The aim here is to find the share of Ge replaced by Si for which Ge3N4 (Fd-3m) has a volume per atom of 9.84 Å³, within 0.08 Å³, using PET-MAD-S 1.6 calculations in UPET 0.3.1. Runs are limited to 0, 33.3, 66.7, 83.3 and 100 %, and no intermediate settings are available.

The first run, at 83.3 %, gives 8.50 Å³. The value falls short of the target. Since one run alone does not indicate the direction, we try 33.3 % next and obtain 9.30 Å³. The direction was correct, but the step was not large enough, so a run at 0 % follows. It yields 9.87 Å³. The target value is thus reached within the tolerance, and the search ends at this point.

A summary of these runs, in the order in which they were performed, is given in the following table.

| share replaced (%) | volume per atom (Å³) |
|---|---|
| 83.3 | 8.50 |
| 33.3 | 9.30 |
| 0 | 9.87 |